Reaching a target in-plane stress in TaNbAs2 (Imm2) by adjusting the biaxial strain in the (001) plane

For TaNbAs2 (Imm2), the aim is an in-plane stress of 4.191 GPa, within 0.800 GPa. The biaxial strain in the (001) plane is varied, and each setting is calculated with PBEsol in GPAW. No settings other than -2.4, -1.2, +1.2 and +2.4 % can be run.

The initial run is made at −2.4 % and gives −8.072 GPa. So far the value is too low. The relevant fact is that more stretching needs more tensile stress. Accordingly, −1.2 % is tried next. Its result is −3.949 GPa. Drawing a straight line through the two latest points places the target near +1.2 %. The run is made at +1.2 %, the nearest available setting, and gives 4.000 GPa. With this value the target is reached within the tolerance. The search is complete.